The question was which of 10 films with (001) faces had an electron affinity of 4.8 eV, within 0.1 eV. We calculated the electron affinity one candidate at a time, with r2SCAN in GPAW. The table below gave the band gap for every candidate, taken from earlier calculations.

| candidate | crystal structure | film | band gap (eV) |
|---|---|---|---|
| SrTe(001) | rock salt | 13.4 Å | 2.31 |
| Pb4TeSe2S(001) | C2/m | 14.2 Å | 1.37 |
| Y2HfO5(001) | Cmcm | 5.4 Å | 3.01 |
| PdPtAs4(001) | P2_1/c | 6.0 Å | 0.28 |
| Si(001) | diamond | 4.1 Å, H-capped | 2.53 |
| ZrTiO4(001) | C2/m | 14.4 Å | 3.05 |
| BaSe(001) | rock salt | 10.0 Å | 2.35 |
| BaTeO3(001) | P2_1/m | 20.3 Å | 3.08 |
| SnO2(001) | Fd-3m | 6.7 Å | 1.68 |
| SrSnTe2(001) | – | 13 Å, Sn at the surface | 0.94 |

Among films with (001) faces, earlier results showed a larger band gap mostly going with a smaller electron affinity, and that guided which candidate we picked.

First up was ZrTiO4(001). Its electron affinity was 3.4 eV. The value was too low. Next came SrTe(001), a crystal with a smaller band gap (2.31 eV), and it gave 2.4 eV. This time the rule of thumb failed. SrTe(001) took us further from the target, so the band gap was not all that counted. We kept going. To bring the value up, the next pick had a smaller band gap. It was PdPtAs4(001), whose band gap was 0.28 eV, and the result was 4.8 eV. That result met the target, and we were done after three runs.